The minimum direct gap of ScInN2 (R-3m) should come to 2.80 eV (tolerance 0.03 eV). The biaxial strain in the (0001) plane is varied, and each setting is calculated with G0W0@PBE in VASP. Structures used here were first relaxed at the PBE level. Runs can be done only at -2, -1, 0, +1 and +2 %.

The first setting tried is -2 %, which gives 3.16 eV. First run used the outermost setting, and the value was too high. That leaves settings on one side only. Next: -1 %, which gives 3.11 eV. The last step went the right way but not far enough. Further on, at +1 %, the value is 2.81 eV. Close enough to 2.80 eV. Stopped after three runs.

Below are the runs, in the order they were done.

| strain (%) | minimum direct gap (eV) |
|---|---|
| -2 | 3.16 |
| -1 | 3.11 |
| 1 | 2.81 |